Locating a specified band gap among crystals that contain boron

For 15 crystals that contain boron, the band gap is calculated with HSE06 in VASP, candidate by candidate, until one reaches 5.564 eV within 0.200 eV. These calculations start from structures relaxed with another method, PBE.

The mean atomic mass of each candidate is already known and is listed below.

| candidate | mean atomic mass (u) |
|---|---|
| Al3BN4 (Pm) | 18.5 |
| Al2GaBN4 (P3m1) | 23.8 |
| B6Sb3As2P (P31m) | 50.9 |
| AlBAs2 (P-4m2) | 46.9 |
| BN (wurtzite) | 12.4 |
| Al2B3N5 (Cm) | 15.6 |
| In3B3Sb5As (P3m1) | 88.4 |
| B2TeS2 (I4_1md) | 42.7 |
| ScBN2 (P3m1) | 20.9 |
| YGa2B3N6 (P3m1) | 28.7 |
| B2SbP (P3m1) | 43.6 |
| LaIn2BO6 (R32) | 47.5 |
| Ga2B3SbN6 (P3m1) | 31.5 |
| LiAgSi2B2 (P-3m1) | 32.1 |
| Sc4Ga3BN8 (Pm) | 32.0 |

Earlier results for crystals that contain boron show that those with a higher mean atomic mass mostly have a smaller band gap. The search uses this to choose the next candidate.

1. For Sc4Ga3BN8, the first candidate, the result is 2.831 eV.
2. The result is too low, so the next candidate has a lower mean atomic mass: BN, with 12.4 u. It gives 6.577 eV.
3. Linear estimate from the last two results: a mean atomic mass of about 17.7 u. Nearest candidate left: Al3BN4, with 18.5 u, giving 5.512 eV.

That is within the tolerance, which ends the search with this crystal.